### Finding the share of Pt replaced by Ni at which PdPtSi (Amm2) reaches a chosen lattice parameter a

The aim is a lattice parameter a of 3.29 Å for PdPtSi (Amm2), within 0.01 Å, by changing the share of Pt replaced by Ni. Each setting was calculated with r2SCAN, using VASP. Since the calculations can only be done at 0, 33.3, 66.7 and 100 %, the question really comes down to which of these settings gets closest.

Starting at 33.3 %, the value is 3.50 Å. That is too high, and one run alone does not tell which way to go, so the second run is at 66.7 %. It gives 3.39 Å. If the value changed linearly, the target would be reached near 97 %. So the next run is at 100 %, the nearest setting available, giving 3.29 Å. Since this is within the tolerance, the search is finished, with three runs in total.